### Searching among films that contain phosphorus for a chosen ionisation energy

Suppose we need a crystal with an ionisation energy of 5.33 eV, within 0.03 eV, and we have 14 films that contain phosphorus to choose from. The ionisation energy is calculated with LDA in the unnamed code, one candidate at a time.

The mean nearest-neighbour distance of each candidate is already known from earlier calculations, and the table below lists it.

| candidate | crystal structure | film | mean nearest-neighbour distance (Å) |
|---|---|---|---|
| Ga5AsP2N2(11-20) | R3m | 3.6 Å | 2.0233 |
| Ga2AsP(11-20) | R3m | 5.8 Å | 2.3443 |
| In3AsP2(11-20) | P3m1 | 6.2 Å | 2.5246 |
| BP(11-20) | wurtzite | 9.5 Å | 1.8944 |
| Ga3AsP2(11-20) | P3m1 | 3.9 Å | 2.2872 |
| Ga2SbP(11-20) | – | 8 Å, P at the surface | 2.3899 |
| AlInP2(11-20) | R3m | 9.9 Å | 2.3915 |
| InCuPI(11-20) | R3m | 6.2 Å | 2.3524 |
| InP(10-10) | wurtzite | 7.1 Å | 2.4716 |
| Al2GaP3(11-20) | P3m1 | 9.6 Å | 2.3225 |
| Ga2In3As2P3(010) | Imm2 | 4.0 Å | 2.3925 |
| In3Sb2P(110) | – | 14 Å, P at the surface | 2.6695 |
| GaAlP2(11-20) | P3m1 | 3.8 Å | 2.2704 |
| Al2Ga2As3P(11-20) | R3m | 7.9 Å | 2.3756 |

For films that contain phosphorus, earlier results suggest that a larger mean nearest-neighbour distance usually goes together with a lower ionisation energy. This gives us a useful hint about which candidate to try next.

The first candidate is BP(11-20), and the calculation gives an ionisation energy of 5.68 eV. The result is too high. Following our rule, we turn to Ga5AsP2N2(11-20), which has a larger mean nearest-neighbour distance of 2.0233 Å, and obtain 5.84 eV. The result for Ga5AsP2N2(11-20) has moved away from the target, against our rule of thumb, which shows that the mean nearest-neighbour distance is not all that matters. We continue the search from here. Since the result is too high, the next candidate should have a larger mean nearest-neighbour distance. InCuPI(11-20), at 2.3524 Å, gives 5.19 eV. Estimate by straight line: mean nearest-neighbour distance ≈ 2.2815 Å. Next Ga3AsP2(11-20) (2.2872 Å): 5.60 eV. A linear estimate from the last two results gives a mean nearest-neighbour distance of about 2.3301 Å. The closest remaining candidate is Al2GaP3(11-20), at 2.3225 Å. The result is 5.73 eV. The rule of thumb did not work for Al2GaP3(11-20), whose result lies further from the target. The mean nearest-neighbour distance is evidently not the whole story, and we keep searching. To bring the value down toward the target, we pick a crystal with a larger mean nearest-neighbour distance, namely Ga2AsP(11-20) with 2.3443 Å. It yields 5.35 eV. So this is the crystal we were looking for, with a result close enough to 5.33 eV. The search took six runs.